The share of Cu replaced by Pt is sought at which the mean nearest-neighbour distance of LaCu5 (P6/mmm) comes to 2.5738 Å (tolerance 0.0090 Å). Method: PBEsol in VASP. The available settings are 0, 40, 60, 80 and 100 %, and no others.

First, at 100 %, the result is 2.7523 Å. Since the first run, at an end setting, already gave a value that is too high, only one side is left. Next: 60 %, giving 2.6580 Å.

The last two runs, joined by a straight line, point to about 24 %. At 40 %, the closest available, the result is 2.6565 Å. Right direction, not far enough, so 0 % is next: 2.5783 Å. The target of 2.5738 Å is met within the tolerance, and the search stops here.